Here the task is to find which share of In replaced by Pb gives In2Ru (P4/mmm) a volume per atom of 22.418 Å³, within 0.200 Å³, and r2SCAN calculations in the unnamed plane-wave code do the work. What we have to work with is a fixed set of settings, namely 0, 25, 50, 75 and 100 %.

Beginning at 25 %, the result is 21.595 Å³. The value falls short, and with only one point we don't know which way to go. A second run at 0 % gives 21.058 Å³.

Drawing a straight line through the last two points puts the target near 63 %, so we go to 75 %, the closest available setting, and get 23.330 Å³. A straight line through the last two runs reaches the target at about 45 %. The nearest setting we can use is 50 %, and it gives 22.525 Å³. So 50 % is the setting we were after, with 22.525 Å³ against a target of 22.418 Å³. That took four runs.